**Crystals that contain selenium: picking a crystal with the desired effective electron mass**

The target is an effective electron mass of 0.06 mₑ, with a tolerance of 0.01 mₑ, among 11 crystals that contain selenium. Each candidate is calculated separately with PBEsol+D3(BJ) in SIESTA 5.4.2.

Here is the minimum direct gap of each candidate, taken from earlier calculations:

```
candidate	minimum direct gap (eV)
Mg2SeS (R-3m)	2.8
MgZnSe2 (P3m1)	1.8
Zn5Se2S3 (R3m)	1.8
Cd3HgSe2S2 (Pmm2)	0.5
Cs4SeS4 (P-43m)	1.5
Cu2Se (Pn-3m)	1.8
Mg6Cd2SeS7 (Cm)	2.4
In2SeS (R3m)	0.5
Zn2HgSeS2 (Cm)	1.0
In2SeS (P-3m1)	0.6
Mg2HgTe2Se (I-4m2)	1.0
```

Earlier results for crystals that contain selenium show that those with a larger minimum direct gap mostly have a larger effective electron mass. That guides the choice of the next candidate.

First up is Zn5Se2S3. Its effective electron mass comes out at 0.15 mₑ. The last result lies above the target. Going to a smaller minimum direct gap, the choice is Cs4SeS4 with 1.5 eV, giving 2.80 mₑ. Cs4SeS4 broke the rule of thumb and moved the result away from the target, so more than the minimum direct gap is involved. The search continues. To bring the value down, the next candidate has a smaller minimum direct gap: Cd3HgSe2S2 (0.5 eV). The result is 0.05 mₑ. The value is acceptably close to 0.06 mₑ, which makes this crystal the answer.